To find which of 13 crystals that contain oxygen reaches a Debye temperature of 317 K within 20 K, the candidates are calculated one by one with HSE06 in VASP.

For each candidate, the volume per atom is already known from earlier calculations and is given in the following table.

```
candidate          structure  volume per atom (Å³)
ZrHfSiGeO8             I-4m2                  11.2
SrO              zinc blende                  21.8
LaAlO3                  R-3c                  10.8
Ba2ZrTiO6               P4mm                  13.8
BaZrO3      cubic perovskite                  14.7
SrTiO3      cubic perovskite                  11.8
MgAl2O4               spinel                   9.4
SrO                 P6_3/mmc                  20.3
Ba2HfTiO6               P4mm                  13.6
TaAgO3      cubic perovskite                  12.4
Y2O3                   P-3m1                  13.4
ZrSiO4              I4_1/amd                  10.9
KTaO3       cubic perovskite                  12.7
```

Earlier results for crystals that contain oxygen show that those with a larger volume per atom mostly have a lower Debye temperature. This guides the choice among the candidates.

A first calculation for KTaO3 yields 627 K.

Next comes SrO (P6_3/mmc), chosen for its larger volume per atom of 20.3 Å³ because the last result was too high, and it yields 312 K.

This crystal is therefore the one that was sought.